# A search of crystals of space group Fm-3m for a given minimum direct gap

Target: a minimum direct gap of 3.140 eV, within 0.200 eV, among 13 crystals of space group Fm-3m. Method: PBE0@PBE in GPAW 26.7.0, one candidate per run. Before these calculations, the crystal structures had been relaxed with r2SCAN. The following table lists the candidates with their mean atomic mass, which is known beforehand.

```
candidate   mean atomic mass (u)
K2SnCl6                       46
Cs2InAgCl6                    70
Cs3AlF6                       54
Cs2TeI6                      128
K2PtBr6                       84
NaSbF6                        32
In2SiF6                       41
NaLaZr2O6                     44
K2SnBr6                       75
ZrHfPb2O6                     78
KLaSn2O6                      51
Sr2ZnWO6                      52
Tl2AgBiCl6                    94
```

A guide for the search comes from earlier results for crystals of space group Fm-3m. Within this group, a higher mean atomic mass mostly goes with a smaller minimum direct gap. We start with NaLaZr2O6. Its minimum direct gap comes out as 5.462 eV. Since the value is too high, the next crystal should have a higher mean atomic mass. The choice is Cs2InAgCl6, at 70 u, and it yields 3.184 eV. This value satisfies the tolerance, and the search among the crystals stops with this one.